Among 9 crystals that contain boron, we look for one with a density of states near the Fermi level of 0.361 states/eV per atom, within 0.030 states/eV per atom. The density of states near the Fermi level is calculated for one candidate at a time with MS2 in VASP. Earlier calculations already provide the mean nearest-neighbour distance of each candidate, as listed below.

| candidate | structure | mean nearest-neighbour distance (Å) |
|---|---|---|
| Sc3PbB | Pm-3m | 2.53 |
| Sc3InB | Pm-3m | 2.54 |
| GaBSbN | Pmn2_1 | 1.85 |
| GaBSbAs | P3m1 | 2.25 |
| Sc3TlB | Pm-3m | 2.53 |
| Ti3AlB | Pm-3m | 2.30 |
| BP | rock salt | 2.14 |
| LaB6 | Pm-3m | 1.85 |
| NbB2 | P6/mmm | 2.00 |

The choice of candidates is guided by what earlier results show for crystals that contain boron: a larger mean nearest-neighbour distance usually comes with a higher density of states near the Fermi level.

Starting with Ti3AlB, we find a density of states near the Fermi level of 0.570 states/eV per atom. Too high, so we move to a smaller mean nearest-neighbour distance. The choice is BP, whose mean nearest-neighbour distance is 2.14 Å, and its result is 0.362 states/eV per atom. This is close enough to the target of 0.361 states/eV per atom, so this crystal is the one the search was looking for, found after two runs.